# Picking a crystal by its maximum zone-centre phonon frequency without LO shift among crystals that contain strontium

We search 13 crystals that contain strontium for a maximum zone-centre phonon frequency without LO shift of 568.31 cm⁻¹, within 30.00 cm⁻¹, calculating one candidate after another with SevenNet-0 in SevenNet.

For each candidate, the bulk modulus is already known from earlier calculations, as listed here.

| candidate | bulk modulus (GPa) |
|---|---|
| SrGdCu10 (P6/mmm) | 96.43 |
| Sr2ScTaO6 (P4/mmm) | 149.49 |
| Sr4IrRuO8 (C2/m) | 117.10 |
| Sr2RuSnO6 (P4/mmm) | 143.33 |
| Sr3PbF8 (Pm-3m) | 63.06 |
| BaSrZr2O6 (Fm-3m) | 154.94 |
| Sr3ZrRuO7 (I4mm) | 124.86 |
| SrMnAgAs2 (I-4m2) | 55.53 |
| Sr2ZrTaO6 (P4/mmm) | 160.01 |
| Sr3Hf2TaO9 (P-3m1) | 159.00 |
| SrCa6Pb (P4/mmm) | 17.69 |
| Sr2RuPbO6 (P4/mmm) | 116.80 |
| SrZrC4 (C2/m) | 98.43 |

For crystals that contain strontium, earlier results point to a pattern: when the bulk modulus is higher, the maximum zone-centre phonon frequency without LO shift is mostly higher as well. We choose candidates with that in mind.

1. Starting with Sr3ZrRuO7, we get 635.18 cm⁻¹.
2. Too high, which points to a lower bulk modulus. Sr4IrRuO8, at 117.10 GPa, gives 582.51 cm⁻¹.

This is the crystal we were after, found after two runs.